At which pressure does the density of W3Si4Ge2 (Cm) reach 11.111 g/cm³, within 0.020 g/cm³? This section answers the question with LDA calculations in SIESTA 5.4.2. Calculations are available only at 0, 2, 4 and 8 GPa.

The search starts at 0 GPa, where the result is 10.912 g/cm³. It is known that pressure raises the density. Given a result that is too low, the search continued with 4 GPa, which gave 11.101 g/cm³. With this result inside the tolerance, the search is complete.